**Finding the biaxial strain in the (0001) plane at which NiCl2 (R-3m) has a given mean nearest-neighbour distance**

The task is to find the biaxial strain in the (0001) plane at which NiCl2 (R-3m) has a mean nearest-neighbour distance of 2.379 Å. A deviation of 0.002 Å is allowed. Each run is a calculation with PBE+D3(BJ), done in GPAW 26.7.0. The runs can be done at -3, -2, -1 and 0 %. No other settings are possible.

The first run is at 0 %. It gives 2.384 Å. The value so far is too high. We know that stretching a crystal usually moves its atoms apart. So the next setting is −1 %, on the side this points to. It gives 2.376 Å. No setting meets the tolerance. The target 2.379 Å falls between the results for −1 % and 0 %, which are neighbouring settings. The closer of the two is −1 %. It gives 2.376 Å. A linear estimate puts the target at about −0.6 %.